Target: an effective electron mass of 0.249 mₑ, give or take 0.008 mₑ. Candidates: 13 crystals that contain gallium. Method: TASK in GPAW 26.7.0, one crystal per run. Structure relaxation was done separately, with PBEsol.

Here is the band gap of each candidate, known from earlier calculations:

| candidate | structure | band gap (eV) |
|---|---|---|
| Be2GaCuS4 | I-42m | 2.75 |
| ScGa2N3 | I-4m2 | 3.06 |
| Al2GaAs3 | I-4m2 | 2.37 |
| GaN | wurtzite | 3.14 |
| GaAs | zinc blende | 1.63 |
| Zn2GaCuS4 | I-42m | 2.55 |
| AlGa3O6 | Cm | 4.46 |
| Ga3SbP2 | I-4m2 | 1.33 |
| AlGa2N3 | Cc | 3.79 |
| Ga2CdS4 | I-4 | 3.78 |
| Al5GaN6 | P3m1 | 4.95 |
| MgZnGa4O8 | F-43m | 4.61 |
| Ga2InN3 | I-4m2 | 1.60 |

Among crystals that contain gallium, a larger band gap has mostly gone with a larger effective electron mass in earlier results, so the search uses that.

1. Ga2InN3 first. Its effective electron mass is 0.142 mₑ.
2. Too low, so we go to a larger band gap: ScGa2N3 (3.06 eV), which gives 0.278 mₑ.
3. A straight line through the last two results puts the target at a band gap of about 2.75 eV. Of the candidates left, Be2GaCuS4 comes nearest, at 2.75 eV, and gives 0.476 mₑ.
4. Be2GaCuS4 moves us away from the target instead of toward it. The band gap alone does not settle it. We go on searching. Since that is too high, we pick a crystal with a smaller band gap, namely GaAs at 1.63 eV. It gives 0.077 mₑ.
5. Join the last two results with a straight line and the target falls at a band gap near 2.11 eV. We take Al2GaAs3, with 2.37 eV, and get 0.196 mₑ.
6. The last two results, on a straight line, point to a band gap of about 2.70 eV. Zn2GaCuS4 is closest with 2.55 eV and gives 0.251 mₑ.

That settles it. This crystal is the one looked for.